Finding the share of In replaced by Sc that gives In2O3 (Pbcn) the wanted density

In this exercise, the share of In replaced by Sc is varied until the density of In2O3 (Pbcn) lies within 0.20 g/cm³ of 7.44 g/cm³. The density is calculated with SCAN in VASP 6.6.1. The settings that can be run are 0, 25, 50, 75 and 100 %, and nothing in between.

At 25 %, the first run gives 6.67 g/cm³. This is too low, and a single run does not show which way to go, so a second run is made at 75 %. It gives 4.95 g/cm³.

A straight line through the last two runs reaches the target at about 3 %. The nearest available setting is 0 %, which gives 7.48 g/cm³. Since this is within the tolerance, no further runs are needed. In total the search took three runs.